Find the biaxial strain in the (0001) plane that brings the effective electron mass of Na3LiS4 (P-3m1) to 0.48 mₑ within 0.02 mₑ. Calculations use LDA in Quantum ESPRESSO 7.5. Restrict the search to -2.4, -1.2, 0, +1.2 and +2.4 %, since these are the only settings at which runs can be carried out.

We start at 0 % and obtain 0.63 mₑ. The value is above the target. With a single run the direction is unknown, so we try +2.4 %, which gives 0.83 mₑ. Reversing direction, at −1.2 % the result is 0.54 mₑ. A straight line through the two latest results meets the target near −1.9 %, so the next run is at −2.4 %: 0.49 mₑ. The result agrees with the target of 0.48 mₑ within the tolerance, so no further runs are needed.